## Search among crystals of two elements for a given band gap

The question is which of 13 crystals of two elements reaches a band gap of 3.8 eV to within 0.1 eV. Candidates are calculated one after another with LDA in ABINIT. The crystal structures had been relaxed beforehand with PBEsol.

The mean atomic mass of each candidate is already known and is listed below.

| candidate | mean atomic mass (u) |
|---|---|
| BP (zinc blende) | 20.9 |
| TiRu (CsCl type) | 74.5 |
| RhIr (P4/mmm) | 147.6 |
| HfC (P6_3/mmc) | 95.3 |
| ScAu (CsCl type) | 121.0 |
| YN (P4/nmm) | 51.5 |
| TiO2 (rutile) | 26.6 |
| Ga2O3 (R-3c) | 37.5 |
| WN (P6_3mc) | 98.9 |
| GeO2 (rutile) | 34.9 |
| TiSi (Pnma) | 38.0 |
| NaN3 (R-3m) | 16.3 |
| MgTe (wurtzite) | 76.0 |

Among crystals of two elements, earlier calculations indicate that a higher mean atomic mass usually goes with a smaller band gap, and the search is guided accordingly.

1. BP is calculated first, giving a band gap of 1.2 eV.
2. Below target. Next: NaN3, lower mean atomic mass (16.3 u). Result: 3.9 eV.

This crystal meets the target of 3.8 eV, which concludes the search after two runs.